Target: a band gap of 1.314 eV for MoS2 (R3m), within 0.060 eV. The setting varied is number of layers, and the band gap is calculated with HSE06@PBE using GPAW. Relaxation of the crystal structures had been carried out with PBE+D3(BJ) beforehand. Only the following settings can be checked: 1, 2, 3 and 5 layers.

Starting at 2 layers yields 1.764 eV. Too high. With only one point the direction is unclear, so 3 layers was tried next, giving 1.511 eV. Since the last step moved toward the target without reaching it, the next run is at 5 layers. Result: 1.298 eV. The result meets the target (1.314 eV) within tolerance. Search complete.